We ask at which share of S replaced by Se the lattice parameter c of ZrS2 (P2_1/c) reaches 6.676 Å within 0.008 Å, and answer this with PET-MAD-S 1.6 calculations in UPET. We compute this quantity only at 0, 37.5, 62.5, 75 and 100 %.

At 0 %, the calculation yields 6.486 Å.

The search starts at one end of the range, where the value turns out too low. The remaining settings all lie on one side, and the run with 37.5 % returns 6.635 Å.

Since the step points in the right direction but is too small, the next run is at 75 %. It yields 6.699 Å.

The straight line through the two most recent points crosses the target at roughly 62 %. Running at 62.5 %, as close as the settings allow, gives 6.679 Å.

With this value inside the tolerance around the target of 6.676 Å, the search concludes.